Tuning the share of P replaced by As to reach a chosen mean nearest-neighbour distance for P (Cmce)

The exercise asked at which share of P replaced by As the mean nearest-neighbour distance of P (Cmce) reached 2.33 Å, within 0.02 Å. Calculations with PBE+D3(BJ) in VASP were used to answer it. Calculations were limited to the settings 0, 25, 50, 75 and 100 %.

At 25 %, the first calculation gave 2.26 Å. Too low, but one run alone did not reveal which way to move. A run at 50 % followed and gave 2.37 Å. We found that the target of 2.33 Å fell between the results for 25 % and 50 %, which were adjacent settings. Neither was within the tolerance. The best available setting was therefore 50 %, with 2.37 Å, and a straight line between the two results suggested about 41 %.